The aim was to find which of 11 crystals of space group Fm-3m had a density of states near the Fermi level of 0.749 states/eV per atom, within 0.030 states/eV per atom. The density of states near the Fermi level was calculated for one candidate at a time with PBEsol in VASP. The crystal structures had been relaxed with PBE beforehand.

The candidates, with their mean atomic mass as already known:

| candidate | mean atomic mass (u) |
|---|---|
| La2CrFeO6 | 48.17 |
| Sr2MgReO6 | 48.17 |
| Sr2MgIrO6 | 48.78 |
| Sr2ZrFeO6 | 41.83 |
| MnFePd6 | 93.66 |
| MnFePt6 | 160.16 |
| Ca2LiOsO6 | 37.33 |
| Ni3Pd | 70.62 |
| Fe3Si | 48.91 |
| MnFeNi6 | 57.87 |
| Tl2WCl6 | 89.48 |

Among crystals of space group Fm-3m, earlier results had shown that the density of states near the Fermi level was mostly higher where the mean atomic mass was higher. The candidates were picked with this in mind.

The first candidate was La2CrFeO6, with a density of states near the Fermi level of 0.571 states/eV per atom. Since the value fell short of the target, Ni3Pd, with its higher mean atomic mass of 70.62 u, was taken next, giving 1.648 states/eV per atom. Drawing a straight line through the last two results gave a mean atomic mass of about 51.88 u. Fe3Si, at 48.91 u, was closest among those left and gave 0.755 states/eV per atom. The crystal sought had been found, after three runs.